We are looking for a crystal with a mean nearest-neighbour distance of 2.1866 Å, within 0.0100 Å, among 10 crystals that contain niobium. The mean nearest-neighbour distance of each candidate is calculated with SevenNet-l3i5+D3(BJ) in SevenNet, one by one. Each candidate's mean atomic mass is known in advance, as the table shows:

| candidate | structure | mean atomic mass (u) |
|---|---|---|
| YNbO4 | P-4m2 | 41 |
| Nb2O5 | I4/mmm | 38 |
| K2TaNbO6 | P4mm | 45 |
| LaNbO4 | P-4m2 | 49 |
| BaNaHfNbO6 | F-43m | 53 |
| NaNbO3 | R3c | 33 |
| NbInSi2O8 | I-4m2 | 33 |
| Na2TaNbO6 | R3 | 42 |
| ScNbO4 | P-4m2 | 34 |
| LaYNb2O8 | I-4 | 45 |

For crystals that contain niobium, earlier results show that mean atomic mass and mean nearest-neighbour distance tend to rise together: a higher mean atomic mass mostly means a larger mean nearest-neighbour distance. We use this to pick the next candidate.

Our first calculation, for Na2TaNbO6, gives 2.0240 Å.

The value lies below the target. A crystal with a higher mean atomic mass should help, so LaNbO4 (49 u) is next, giving 2.1866 Å.

With this result, the search is over: this is the crystal we wanted, found after two runs.